### Search over share of Si replaced by Ge for a target band gap of SnSiO4 (P2)

The band gap of SnSiO4 (P2) should reach 3.125 eV within 0.030 eV. The share of Si replaced by Ge is varied to find the point. Method: r2SCAN+D3(BJ), program: VASP. Relaxation of the structures preceded these runs and used r2SCAN. The available settings are 0, 33.3, 66.7 and 100 %. No others can be run.

At 0 %, the first calculation gives 3.328 eV. Run one was at an extreme setting. The value was above the target. Only one direction is left to search. 66.7 % was tried next. Result: 2.938 eV. Drawing a straight line through the two latest runs points to about 35 %. So the next run is at 33.3 %, which gives 3.127 eV. This lies within the tolerance. The search ends.